A volume per atom of 12.46 Å³, within 0.80 Å³, is the target for a search among 10 crystals with the wurtzite structure. The calculations use BLYP in VASP, one candidate after another. Known values of the mean atomic mass for all candidates:

```
candidate  mean atomic mass (u)
MgTe                       76.0
InAs                       94.9
CdO                        64.2
SiC                        20.0
AlN                        20.5
BN                         12.4
CdSe                       95.7
CuO                        39.8
ZnS                        48.7
GaAs                       72.3
```

The search is guided by a trend seen in earlier results for crystals with the wurtzite structure: where the mean atomic mass is higher, the volume per atom is mostly larger as well.

1. The calculation for MgTe comes first and yields 35.84 Å³.
2. The value is too high. With a lower mean atomic mass of 12.4 u, BN is next and gives 6.07 Å³.
3. A linear estimate from the last two results points to a mean atomic mass of about 26.1 u. The closest remaining candidate is AlN, at 20.5 u, which gives 10.82 Å³.
4. This is too low, so the next candidate has a higher mean atomic mass: ZnS, at 48.7 u. It gives 21.32 Å³.
5. This is too high, so the next candidate has a lower mean atomic mass: CuO, at 39.8 u. It gives 12.05 Å³.

The result lies within the tolerance, so this crystal is the one sought. The search took five runs.